# Electron affinity of LiIO3 (P6_3) as a function of thickness of a film with (10-10) faces

At what thickness of a film with (10-10) faces does the electron affinity of LiIO3 (P6_3) come to 3.374 eV, within 0.040 eV? Calculations with WC in SIESTA answer this. Structures had previously been relaxed with PBEsol. The runs are restricted to 4.7, 9.4, 14 and 18.7 Å.

A first calculation at 14 Å yields 3.249 eV.
The result falls short of the target, and a single run fixes no direction, so a trial at 9.4 Å is made, giving 2.960 eV.
Since the value moved away from the target, 18.7 Å, on the opposite side, is tried: 3.357 eV.
This meets the target within the tolerance and concludes the search.